**Adjusting the thickness of a film with (100) faces to obtain a target net spin moment per atom for MnAlGe (P4/nmm)**

The aim was to find the thickness of a film with (100) faces at which the net spin moment per atom of MnAlGe (P4/nmm) reached 1.010 μB within 0.010 μB. This was determined from PBEsol calculations in CP2K. The grid of settings comprised 3.8, 5.8, 7.7 and 9.6 Å only.

The search began at 9.6 Å, where the value was 0.776 μB.

The starting run was made at the end of the available range, and its value was too low. Only settings on one side were left, and 7.7 Å was tried next. It gave 0.826 μB.

Proceeding further in the same direction, to 3.8 Å, gave 1.016 μB.

With this result inside the tolerance, the search ended.

The following table summarizes every run carried out for this section, in chronological order.

```
thickness (Å)  net moment per atom (μB)
9.6                               0.776
7.7                               0.826
3.8                               1.016
```